Using LAMMPS with EAM, we searched for the biaxial strain in the (001) plane that brought the density of Ti2TaMo3 (Cmmm) to 9.66 g/cm³, within a tolerance of 0.02 g/cm³. Only the settings -2, -1, 0, +1 and +2 % were available for the calculations.

The first run, at 0 %, gave 9.43 g/cm³. The result was too low, so the next setting was taken on the side indicated by the relation that stretching a crystal usually lowers its density. -2 % was then calculated, giving 9.67 g/cm³.

This met the target of 9.66 g/cm³ within the tolerance, completing the search after two runs. Interpolating between the runs gave about -1.92 % as the setting for exactly 9.66 g/cm³.